## Tuning the density of HfTiC (R3m) by biaxial strain in the (10-10) plane

This search looks for the biaxial strain in the (10-10) plane that brings the density of HfTiC (R3m) to 9.079 g/cm³. A deviation of up to 0.010 g/cm³ is accepted. All runs use PET-OMAD-S in UPET 0.3.1. Calculations could be carried out at 0, +0.5, +1 and +1.5 % and at no other settings.

We begin at +1 %. The result is 8.952 g/cm³. The result so far is too low. It is known that stretching a crystal usually lowers its density. The next run therefore uses +0.5 %. It gives 9.018 g/cm³.

By a linear estimate, the target lies at roughly +0.04 %. The run is made at 0 %, the nearest available setting. It returns 9.078 g/cm³. The tolerance is met, and the search stops after three runs.